# Cu3Sn (Pmmn): mean nearest-neighbour distance against share of Cu replaced by Ni

At what share of Cu replaced by Ni does the mean nearest-neighbour distance of Cu3Sn (Pmmn) equal 2.52 Å to within 0.01 Å? This is determined by PBEsol calculations in VASP 6.6.1. Only the settings 0, 16.7, 50 and 100 % can be computed.

A first calculation at 50 % returns 2.57 Å. Since the result lies above the target and one run fixes no direction, a further run is made at 16.7 %. It yields 2.59 Å. The previous step went the wrong way. Reversing direction, a run at 100 % gives 2.52 Å. The tolerance is met, and no further runs are needed. The search took three runs.